Screening crystals that contain arsenic by minimum optical phonon frequency

Which of 9 crystals that contain arsenic has a minimum optical phonon frequency of 40.08 cm⁻¹, within 1.00 cm⁻¹? We calculate the minimum optical phonon frequency for one candidate at a time with LDA in CP2K 2026.2.

The table below shows the volume per atom of each candidate, as found in earlier calculations.

| candidate | volume per atom (Å³) |
|---|---|
| AlIn2AsP2 (I-4m2) | 23.936 |
| In4BAsP4 (Imm2) | 22.264 |
| GePbAs2 (R3m) | 28.719 |
| Al2InBiAs2 (P3m1) | 26.615 |
| Al2GaSb2As (Imm2) | 26.143 |
| Al2Ga2SbAs3 (Pm) | 23.615 |
| Al2InAs2P (I-4m2) | 23.100 |
| CsSnAs (P6_3mc) | 33.539 |
| Al2InAs2N (I-4m2) | 18.588 |

Among crystals that contain arsenic, those with a larger volume per atom mostly have a lower minimum optical phonon frequency, according to earlier results. The search follows this. The first candidate is GePbAs2. Its minimum optical phonon frequency comes out as 37.85 cm⁻¹. The result falls short of the target, so a smaller volume per atom is needed. Al2InBiAs2 has 26.615 Å³ and gives 27.11 cm⁻¹. With Al2InBiAs2, the value moved away from the target. So the volume per atom does not settle the result by itself. We keep searching. Since the value is too low, the next candidate has a smaller volume per atom. That is In4BAsP4, with 22.264 Å³. Its result is 40.26 cm⁻¹. This is the crystal we looked for.